The question here was which of the 15 single layers that contain chlorine reaches an energy above the bulk of 0.383 J/m² to within 0.008 J/m². I used PET-OMAD-S+D3(BJ) in UPET and calculated the candidates one after the other. The following table shows the mean nearest-neighbour distance of the candidates, as known from earlier calculations.

```
candidate,mean nearest-neighbour distance (Å)
YScCl6,2.49
ZnCl2,2.26
HfTi3N4Cl4,2.14
MgCl2,2.49
CdCl2,2.62
MgZnCl4,2.45
AlClO,2.01
ZrNCl,2.31
MgCdCl4,2.52
LiGaCl4,2.36
AlCl3,2.32
ZrTiN2Cl2,2.21
Zn2NCl,2.03
YCl3,2.62
Mg3ICl5,2.53
```

My choice was guided by a trend in earlier results for single layers that contain chlorine: those with a larger mean nearest-neighbour distance mostly have a lower energy above the bulk.

The search started with YScCl6, whose energy above the bulk turned out to be 0.245 J/m². Because the result was too low, I looked for a smaller mean nearest-neighbour distance and chose HfTi3N4Cl4 at 2.14 Å. I got 0.388 J/m². I took this crystal as the answer, having made two runs.